Screening crystals of two elements for a target maximum zone-centre phonon frequency without LO shift

Which of these 11 crystals of two elements comes to a maximum zone-centre phonon frequency without LO shift of 427.53 cm⁻¹ within 20.00 cm⁻¹? Candidates are taken one at a time, with PET-OMat-S calculations in UPET. For each candidate, the mean nearest-neighbour distance from previous calculations is listed below.

| candidate | structure | mean nearest-neighbour distance (Å) |
|---|---|---|
| In2Co | P4/mmm | 2.68 |
| NiIr5 | P-6m2 | 2.66 |
| PtSi | P4/nmm | 2.43 |
| NbV2 | P-3m1 | 2.70 |
| BeCu2 | cubic Laves | 2.47 |
| HfB2 | P6/mmm | 2.05 |
| GaSb | zinc blende | 2.69 |
| RhRu3 | Cu3Au type | 2.69 |
| NiGe | Pnma | 2.36 |
| SrC6 | Pm-3m | 1.55 |
| ThP | CsCl type | 3.08 |

The choice is steered by earlier results for crystals of two elements, in which mean nearest-neighbour distance and maximum zone-centre phonon frequency without LO shift mostly move in opposite directions, a larger mean nearest-neighbour distance going with a lower maximum zone-centre phonon frequency without LO shift.

1. The calculation for NbV2, the first candidate, gives 286.73 cm⁻¹.
2. The value falls short, so we pick BeCu2, with a smaller mean nearest-neighbour distance of 2.47 Å. Result: 431.22 cm⁻¹.

That is the one. Two runs in all.